Screening films that contain oxygen by band gap

Target: a band gap of 2.906 eV, within 0.100 eV. The candidates are 12 films that contain oxygen. Their band gap is calculated one by one with r2SCAN+D4 in the unnamed plane-wave code.

Earlier calculations give the mean nearest-neighbour distance of each candidate. The table lists them.

```
candidate,crystal structure,film,mean nearest-neighbour distance (Å)
In2O3(0001),R-3c,9.7 Å,2.07
Sr3Al2O6(101),I4/mmm,3.7 Å,1.99
SrZnO2(010),Pnma,6.6 Å,2.04
MgZnO2(110),P4/mmm,17.0 Å,2.11
SiO2(101),P4_12_12,12.3 Å,1.61
Ag2O3(110),Fdd2,16.2 Å,1.98
Ga2O3(11-20),R-3,5.1 Å,1.83
Ba2Sr2P2O(100),I4/mmm,7.2 Å,2.76
Al2Ga2SiO8(001),C2/m,14.9 Å,1.77
LaInO(100),P4/nmm,6.1 Å,2.54
MgZn4O5(100),C2/m,8.7 Å,1.97
ZnCd3O4(010),C2/m,4.9 Å,2.03
```

Earlier results cover films that contain oxygen. In them, a smaller band gap usually accompanies a larger mean nearest-neighbour distance. That trend guides which candidate comes next.

1. MgZnO2(110) is calculated first. Its band gap is 1.998 eV.
2. That is too low. The next candidate has a smaller mean nearest-neighbour distance. It is MgZn4O5(100), with a mean nearest-neighbour distance of 1.97 Å. It gives 0.000 eV.
3. With MgZn4O5(100), the result drifted away from the target. So the mean nearest-neighbour distance is only a rough guide. The search goes on. With the result too low, SiO2(101) is calculated next, as its mean nearest-neighbour distance of 1.61 Å is smaller. The value obtained is 6.419 eV.
4. A straight line through the last two results puts the target at a mean nearest-neighbour distance of about 1.81 Å. Of the remaining candidates, Ga2O3(11-20) comes nearest, at 1.83 Å. It gives 2.858 eV.

The match is found. The search ends here, after four runs.